Finding the pressure that gives RuMo2Si6 (P-3m1) a chosen lattice parameter a

This search looks for the pressure that gives RuMo2Si6 (P-3m1) a lattice parameter a of 3.508 Å, to within 0.003 Å. Each run is a MACE-MPA-0 calculation in MACE 0.3.16. The possible settings are 0, 1.5, 3 and 6 GPa. Values between them were not calculated.

A first calculation at 0 GPa yields 3.564 Å. The last result was too high. In general, pressure usually shortens the lattice parameters. This led to 3 GPa as the next setting, with a result of 3.534 Å. A straight line through the last two runs reaches the target at about 5.6 GPa. The nearest available setting is 6 GPa. It gives 3.508 Å. The value is within the tolerance of the target, so the search stopped.